### Search over pressure for a target minimum optical phonon frequency in SiGeO4 (Cmmm)

The target is a minimum optical phonon frequency of 173.75 cm⁻¹ for SiGeO4 (Cmmm), within 0.50 cm⁻¹. To find the pressure that gives it, runs with PBE in VASP were made. Calculations can only be run at 0, 2, 4, 6 and 8 GPa.

Starting at 0 GPa, the calculation yields 184.87 cm⁻¹. Because the opening run already used the outermost setting and came out too high, the search could move in one direction only. The next run used 2 GPa, with the result 182.20 cm⁻¹. From a linear estimate through the last two runs, the target lies at about 8.3 GPa. The closest setting, 8 GPa, gives 173.94 cm⁻¹. The target of 173.75 cm⁻¹ is met within the tolerance, and no further runs are needed.